Using UPET with PET-OMat-S, we calculate the surface energy of 8 films with (0001) faces that contain gold, one at a time, until one reaches 0.76 J/m² within 0.01 J/m². Earlier calculations provide the following mean nearest-neighbour distances for the candidates.

```
candidate	crystal structure	film	mean nearest-neighbour distance (Å)
Li2AuP(0001)	P6_3/mmc	7.8 Å	2.5300
Au(0001)	hcp	9.6 Å	2.9155
Ag3Au(0001)	P6_3/mmc	7.2 Å	2.9248
ScAu3(0001)	P6_3/mmc	7.2 Å	2.8954
Mg3Au(0001)	P-3c1	8.6 Å	2.8003
CuAu2(0001)	P-3m1	6.6 Å	2.6747
Ag2Au(0001)	CdI2 type	14.5 Å	2.9228
Cu3AuO2(0001)	R-3m	5.8 Å	1.9148
```

We are guided by a trend from earlier results for films with (0001) faces that contain gold: a larger mean nearest-neighbour distance mostly comes with a higher surface energy.

We start with Ag2Au(0001), which gives 0.78 J/m². The value is above the target. The next candidate should have a smaller mean nearest-neighbour distance. ScAu3(0001) has 2.8954 Å, and it gives 0.98 J/m². For ScAu3(0001), the value went the wrong way despite its mean nearest-neighbour distance, which shows that other factors matter too. The search goes on. To bring the value down, the search moves to a smaller mean nearest-neighbour distance and takes Li2AuP(0001) (2.5300 Å), which gives 0.38 J/m². By a linear estimate the target lies at a mean nearest-neighbour distance of about 2.7614 Å. Mg3Au(0001) (2.8003 Å) is the nearest candidate left and gives 0.76 J/m². That matches the target of 0.76 J/m², so this is the crystal sought.